### Search over biaxial strain in the (001) plane for a target density in Sc8Al2GaInN12 (P-1)

Calculations with PBE in the unnamed code were run to find the biaxial strain in the (001) plane that brings the density of Sc8Al2GaInN12 (P-1) to 5.192 g/cm³, within 0.020 g/cm³. Runs are restricted to -4.5, -3, -1.5 and 0 %, and no intermediate settings can be computed.

Starting at 0 %, the calculation yields 4.828 g/cm³. So far the value is too low. Since stretching a crystal usually lowers its density, the next setting lies on the side that corrects this, and -1.5 % gives 4.944 g/cm³. The last two runs, joined by a straight line, point to about -4.7 %. Taking the nearest setting, -4.5 %, gives 5.191 g/cm³. That is close enough to 5.192 g/cm³, so the search stops after three runs.